**Selecting a crystal from crystals of three elements by its effective electron mass**

We search 13 crystals of three elements for a crystal with an effective electron mass of 0.627 mₑ, accepting deviations up to 0.020 mₑ. Each candidate is calculated separately with r2SCAN+D4 in VASP.

The following table lists the minimum direct gap of each candidate, as known from earlier calculations.

```
candidate         minimum direct gap (eV)
BiSbTe3 (P2/m)                        0.5
LaClO (P4/nmm)                        4.6
ZnSiN2 (R3m)                          1.2
BiSbSe3 (R3m)                         0.4
GaB3N4 (Imm2)                         2.6
CdHgS2 (P-4m2)                        0.6
Li5BiO (F-43m)                        0.5
BaClF (P4/nmm)                        5.9
Cd3H4O5 (P-3m1)                       1.4
MgSiAs2 (Pna2_1)                      2.0
Cu2ICl (P4mm)                         1.4
GaB7N8 (Imm2)                         2.2
Ga2SeS (P6_3mc)                       1.8
```

For crystals of three elements, earlier results indicate that a larger minimum direct gap mostly comes with a larger effective electron mass, so the next candidate is picked accordingly.

1. The first candidate is ZnSiN2, for which the effective electron mass comes out as 0.260 mₑ.
2. Because the last result is too low, we move to GaB3N4, whose minimum direct gap of 2.6 eV is larger. The calculation yields 0.614 mₑ.

That agrees with the target of 0.627 mₑ closely enough, so this is the crystal in question, and the search stops.